Determination of the pressure that yields a target density in Sn5Te2SeS2 (I4mm)

We determine the pressure at which the density of Sn5Te2SeS2 (I4mm) reaches 6.33 g/cm³ to within 0.04 g/cm³, using PBE calculations performed with VASP 6.6.1. In the present work, only the settings 0, 1.5, 3, 4.5 and 6 GPa were accessible to calculation.

An initial calculation at 0 GPa yields 5.54 g/cm³. The value obtained so far is too low. Since pressure raises the density, the next run used 3 GPa, which gave 5.96 g/cm³. The straight line through the preceding two runs meets the target at roughly 5.6 GPa. At the nearest available setting, 6 GPa, the result is 6.30 g/cm³. This falls within the tolerance, and the search is accordingly concluded.

The table below lists each of the runs discussed, in the order of execution.

| pressure (GPa) | density (g/cm³) |
|---|---|
| 0 | 5.54 |
| 3 | 5.96 |
| 6 | 6.30 |